## Tuning the lattice parameter a of HfMoCN (P-6): a search over pressure

At which pressure does the lattice parameter a of HfMoCN (P-6) come to 5.2710 Å, within 0.0040 Å? Calculations with r2SCAN, run in VASP 6.6.1, are used to find out. Runs can be carried out at 0, 4, 8 and 12 GPa, and nowhere in between.

At 0 GPa, the first calculation gives 5.2962 Å. At this stage the result is too high. It is known that pressure usually shortens the lattice parameters, so the search moved to 4 GPa, which gave 5.2687 Å.

This meets the target within the tolerance, so the search is complete after two runs. An interpolation between the runs puts the point of exactly 5.2710 Å at roughly 3.67 GPa.